**SnSiO4 (F-43m): finding the pressure for a given band gap**

For SnSiO4 (F-43m), which pressure gives a band gap of 3.06 eV, within 0.01 eV? Each run is a PBEsol calculation in VASP. The set of possible settings is fixed. It consists of 0, 0.5, 1, 1.5 and 2 GPa.

First run: 0.5 GPa, giving 3.02 eV. The result is below the target. To find the direction, a second run is made at 1.5 GPa. Result: 3.11 eV. A straight line through the last two runs reaches the target at about 0.94 GPa. The nearest available setting is 1 GPa. It gives 3.06 eV. The target was 3.06 eV. This result is within the tolerance, so the search ends.